Determination of the pressure at which YN (rock salt) attains a given shortest interatomic distance

For YN (rock salt), the shortest interatomic distance depends on the pressure. The aim is to find the setting that gives 2.441 Å within a tolerance of 0.002 Å, and PBE calculations in the unnamed plane-wave code are used for this. Calculations can be carried out at the following settings only: -2, -1, 0, 0.9, 2.1, 4.5, 9, 15, 22.5 and 30 GPa.

A first run is made at 0.9 GPa, and a value of 2.448 Å is obtained. It is known that pressure usually brings the atoms closer together. With the current value too high, the setting is therefore moved to 15 GPa, and 2.389 Å is obtained. From a linear estimate based on the last two results, the target should be reached near 2.57 GPa. The run is therefore made at 2.1 GPa, the closest setting available, and 2.442 Å is obtained. The result agrees with the target within the tolerance, so the search is stopped after three runs.